# Screening crystals that contain zirconium by formation energy

The question here is which of 16 crystals that contain zirconium has a formation energy of -3.49 eV/atom, within 0.10 eV/atom. We calculate the formation energy one candidate at a time, with r2SCAN in the unnamed plane-wave code.

Earlier calculations give the volume per atom of all candidates, collected in the following table.

| candidate | volume per atom (Å³) |
|---|---|
| ZrCoF6 (Fm-3m) | 16.301 |
| ZrTaC2 (P-6) | 13.513 |
| ZrTiMoN3 (Imm2) | 10.532 |
| Zr4Ti4ZnAg3 (I4mm) | 18.919 |
| ZrHf2AlN (Cmc2_1) | 16.922 |
| ZrCo6Ge6 (P6/mmm) | 12.910 |
| Zr4Ti4Ag3Au (I4mm) | 19.096 |
| Zr4TiO10 (Immm) | 10.637 |
| Zr3HfSi8 (P-1) | 16.608 |
| LiMg14Zr (Amm2) | 22.345 |
| Ba4SrZr5O15 (Cmmm) | 14.750 |
| Zr2HfO6 (P-3m1) | 10.918 |
| ZrSi3Ge5Pb (Imm2) | 24.675 |
| Zr2SN2 (P6_3/mmc) | 14.582 |
| BaNaZrBiO6 (F-43m) | 14.418 |
| Zr2TiO6 (C222) | 23.284 |

Among crystals that contain zirconium, a larger volume per atom has mostly gone with a higher formation energy in earlier results, and the search uses this to choose candidates.

First up is LiMg14Zr. The calculation gives a formation energy of 0.03 eV/atom. That is too high, so we move to a crystal with a smaller volume per atom: ZrCo6Ge6, at 12.910 Å³. It gives -0.20 eV/atom. The result is above the target. Next is Zr4TiO10, whose volume per atom is smaller at 10.637 Å³, and it comes out at -3.54 eV/atom. Since the value is within the tolerance, this is the crystal the search was meant to find.